**Search among crystals of space group Immm for a target formation energy**

This search looks among 12 crystals of space group Immm for a formation energy of -1.741 eV/atom, within 0.060 eV/atom, calculating one candidate at a time with PBEsol in VASP.

Values of the mean nearest-neighbour distance from earlier calculations are collected below for all candidates.

```
candidate	mean nearest-neighbour distance (Å)
Li4AgBr2Cl3	2.594
EuZnSi	2.645
WSn3O8	2.017
Co2RuSi6	2.320
Ga4W	2.440
Sr2Cu3O5	2.071
ZrNbGe2	2.676
Ta2Nb3P5	2.457
TaNb2C3	2.217
CoWMo2Si8	2.534
CuAg2PtSn2	2.719
ScGa2N3	2.106
```

Among crystals of space group Immm, a larger mean nearest-neighbour distance has mostly gone with a higher formation energy in earlier results. The search uses this as a guide.

First, Sr2Cu3O5 is calculated, giving -1.532 eV/atom. Since the result is too high, WSn3O8 is chosen for its smaller mean nearest-neighbour distance (2.017 Å). It gives -1.771 eV/atom. The search is complete, since this crystal's result is within the tolerance.